Choice of strain along [0001] under uniaxial stress for a set density of GaN (wurtzite)

This entry seeks the strain along [0001] under uniaxial stress at which GaN (wurtzite) has a density of 6.175 g/cm³. A deviation of 0.007 g/cm³ is accepted. The runs use PBEsol in VASP 6.6.1. Only the settings -2, -1, 0, +1 and +2 % are available for runs.

Starting at 0 % gives a value of 6.120 g/cm³. It is known that stretching a crystal usually lowers its density. The value reached so far is too low. The next run therefore uses −2 %. Its result is 6.194 g/cm³.

The runs at −2 % and 0 % lie on either side of the target. A run at −1 %, in between, gives 6.157 g/cm³. No available setting meets the target of 6.175 g/cm³. The two neighbouring settings −2 % and −1 % bracket it. Both results fall outside the tolerance. The nearest is −1 %, which gives 6.157 g/cm³. Linear interpolation puts the target near −1.5 %.